**Dependence of the strain normal to the plane of ZrCl4 (P2/c) on the biaxial strain in the (010) plane**

The question here is which biaxial strain in the (010) plane gives ZrCl4 (P2/c) a strain normal to the plane of 0.90 %, within 0.20 %. It is answered by a series of PBE+D3(BJ) calculations in VASP. Calculations are available only at the settings -2.4, -1.2, +1.2 and +2.4 %.

Starting at +2.4 %, the calculation produces -1.59 %. It is established that a crystal that is stretched in a plane usually gets thinner across it. Since the value so far is too low, the search moved to -1.2 %, where the calculation gave 0.94 %. Since this value is within the tolerance of the target value, no further runs are needed. Between the runs, an interpolated estimate gives about -1.14 % as the setting for exactly 0.90 %.